Here's the question. At what biaxial strain in the (110) plane does the mean nearest-neighbour distance of Ba2ZrSnO6 (P4/mmm) reach 2.275 Å, within 0.001 Å? We answer it with MACE-MPA-0+D3(BJ) calculations in MACE. The choices are 0, +1.2, +2.4 and +3.6 %. Those are the only settings we can run.

Let's begin at +3.6 %. We get 2.283 Å. Our value is too high. Because stretching a crystal usually moves its atoms apart, the next step is +1.2 %. It gives 2.268 Å. Draw a straight line through the last two runs. It hits the target at about +2.3 %. The nearest setting we can use is +2.4 %. There we get 2.275 Å. Close enough to 2.275 Å. We can stop.